We searched 15 crystals that contain mercury for a volume per atom of 21.1 Å³ (tolerance 0.7 Å³), calculating one candidate after another with SevenNet-l3i5 in SevenNet.

The mean atomic mass is already known for each candidate:

```
candidate           structure  mean atomic mass (u)
HgPbSe2                  P3m1                   141
ZnCdHgS3                 Imm2                    79
Zr4Ti4Ag3Hg              I4mm                    90
Zr4CuHg                P4/mmm                   105
Co6HgSn                  R-3m                    84
La2HgSnO6                 R-3                    69
Cd4Hg2TeSe5              P3m1                   114
TiMnHg2O6              P4/mmm                    60
Hg3AsP                  P-6m2                   142
HgPbS2                   R-3m                   118
Cu2HgSnSe4              I-42m                    95
Mn2HgIr4Ge               R-3m                   144
BaHgO2                   R-3m                    92
Li6AgHg                P4/mmm                    44
CsHgF3       cubic perovskite                    78
```

Going by earlier results for crystals that contain mercury, candidates with a higher mean atomic mass should mostly have a larger volume per atom, so the choice is made on that basis. For Li6AgHg, the first candidate, the volume per atom is 17.4 Å³. The result is below the target, so we moved to TiMnHg2O6, whose mean atomic mass is higher at 60 u. It gives 11.8 Å³. TiMnHg2O6 does not follow the rule of thumb: its result lies further from the target, so the mean atomic mass alone is not enough. We continued. Since the value falls short, we chose Zr4CuHg, with a higher mean atomic mass of 105 u, and obtained 21.2 Å³. That identifies the crystal sought, and no further candidates are needed.